The question addressed here is at which biaxial strain in the (001) plane the in-plane stress of C (diamond) equals -14.85 GPa to within 2.00 GPa. Calculations with r2SCAN in VASP 6.6.1 are used to answer it. The available runs are restricted to the settings -1.6, -0.8, +0.8 and +1.6 %.

The initial run is made at -0.8 % and gives -9.94 GPa. It is known that more stretching needs more tensile stress. With the present value too high, the appropriate next setting is -1.6 %, and it gives -20.51 GPa. No setting meets the tolerance. The target of -14.85 GPa lies between the results for the neighbouring settings -1.6 % and -0.8 %, but neither is close enough. The nearer of the two is -0.8 %, with -9.94 GPa. Linear interpolation between the two results reaches the target at about -1.17 %.